### Screening crystals that contain fluorine for a target band gap

The question here is which of 11 crystals that contain fluorine has a band gap of 6.13 eV, within 0.40 eV. The band gap is calculated one candidate at a time with mBJ in VASP 6.6.1. The geometries were taken from an earlier relaxation with r2SCAN.

The mean atomic mass of each candidate is already known and is listed in the following table.

\begin{tabular}{lr}
\hline
candidate & mean atomic mass (u) \\
\hline
La2Lu2N3F3 (Pm) & 73 \\
Cs2RbBiF6 (Fm-3m) & 67 \\
Cu5Cl4F (I4/mmm) & 48 \\
K2NaAlF6 (Fm-3m) & 24 \\
ZnTlF3 (cubic perovskite) & 65 \\
Tl3SeO4F (I4/mcm) & 86 \\
Tl2SnPbF6 (P4/mmm) & 85 \\
Rb2KInF6 (Fm-3m) & 44 \\
Rb2NaAlF6 (Fm-3m) & 33 \\
Rb2KAsF6 (Fm-3m) & 40 \\
Cs2NaAlF6 (Fm-3m) & 43 \\
\hline
\end{tabular}

For crystals that contain fluorine, previous results indicate that the band gap is mostly smaller where the mean atomic mass is higher. This trend is used to choose candidates.

We start with Rb2NaAlF6, which gives 10.84 eV.

Since the value is too high, the next candidate is Cs2RbBiF6, with a higher mean atomic mass of 67 u. Its result is 6.33 eV.

It matches the target of 6.13 eV within the tolerance, and the search stops after two runs.